For ZrTiSi4 (F222), the strain along [100] under uniaxial stress is sought at which the transverse strain equals 0.39 % within a tolerance of 0.04 %. The transverse strain is calculated with PBE using CP2K 2026.2. Calculations are available only at -2.4, -1.2, +1.2 and +2.4 %.

At -1.2 %, the starting point, the calculation gives 0.20 %.

The value obtained so far is too low. Since a crystal that is stretched in one direction usually shrinks across it, the next setting is -2.4 %, which gives 0.41 %. This lies within the tolerance, and no further runs are required.